**Adjusting strain along [010] under uniaxial stress to reach a target uniaxial stress in ReMoTe4 (C2/m)**

Calculations at the rev-vdW-DF2 level in VASP are used here to find at which strain along [010] under uniaxial stress the uniaxial stress of ReMoTe4 (C2/m) equals −1.619 GPa, within 0.200 GPa. We can run the calculations at -2.4, -1.2, +1.2 and +2.4 %, and at no other settings.

The first run, at +2.4 %, gives 1.465 GPa. Our value at this stage is too high, and more stretching needs more tensile stress. The next setting is therefore +1.2 %, with a result of 0.920 GPa. Going further in the same direction, the run at −2.4 % gives −1.624 GPa. The search is complete after three runs, since the value meets the tolerance. By interpolation, the value would be exactly −1.619 GPa at about −2.39 %.